Using PBE0@PBE in GPAW, we calculate the minimum direct gap of WSnO5 (Pm) at several settings of the biaxial strain in the (001) plane, looking for the one that gives 3.395 eV within 0.008 eV. Before these calculations, the crystal structures had been relaxed with a different method, PBEsol. Runs are available at -1, -0.5, 0, +0.5 and +1 % and at no other settings.

A first calculation at 0 % yields 3.366 eV.

This falls short of the target. To find out which way to move, we make a second run at −0.5 %, which gives 3.390 eV.

That result is close enough to 3.395 eV, and we can stop.